Adjusting the biaxial strain in the (11-20) plane to set the density of TiVC2 (R-3m)

The aim here is to find the biaxial strain in the (11-20) plane at which TiVC2 (R-3m) has a density of 5.67 g/cm³, to within 0.01 g/cm³, using PET-OMAD-S in UPET. The choice is restricted to the settings -3, -2, -1 and 0 %, since runs are possible at these values only.

We start at 0 %, which gives 5.52 g/cm³. So far the value is too low. Since stretching a crystal usually lowers its density, the next run moves to the side that this points to, with -1 %, and gives 5.59 g/cm³. A linear estimate from the last two results puts the target near -2.1 %. We therefore run at -2 %, the closest available setting, and obtain 5.67 g/cm³. Since this lies within the tolerance, no further runs are needed.